Finding the thickness of a film with (100) faces that gives Cd4HgTe5 (I-4) a target minimum direct gap

Runs with PBEsol in VASP are used to find the thickness of a film with (100) faces at which the minimum direct gap of Cd4HgTe5 (I-4) equals 1.74 eV within 0.05 eV. Calculations are available only at the following settings: 5.1, 10.3, 15.4 and 20.5 Å.

At 15.4 Å, the result is 0.75 eV. This is too low, and one run does not show which way to go. A second run at 5.1 Å gives 1.72 eV. Here the result meets the tolerance, and the search ends.